For W2C (P-31m), we search for the biaxial strain in the (0001) plane that gives a volume per atom of 12.22 Å³, with a tolerance of 0.01 Å³. The calculations use PET-OMAD-S in UPET. The available settings are -2.25, -1.5, -0.75 and 0 %. Nothing in between can be computed.

We start at 0 % and get 12.36 Å³.
We know that stretching a crystal usually gives it more volume. With the current value too high, that points towards -0.75 %, and the run there gives 12.29 Å³.
A linear estimate from the last two runs points to about -1.50 %. We take -1.5 %, the closest available setting, and get 12.22 Å³.
The run at -1.5 % gives 12.22 Å³, which is within tolerance. The search took three runs.

To keep track of what was done, the runs are summarised here in the order they were made.

| strain (%) | volume per atom (Å³) |
|---|---|
| 0 | 12.36 |
| -0.75 | 12.29 |
| -1.5 | 12.22 |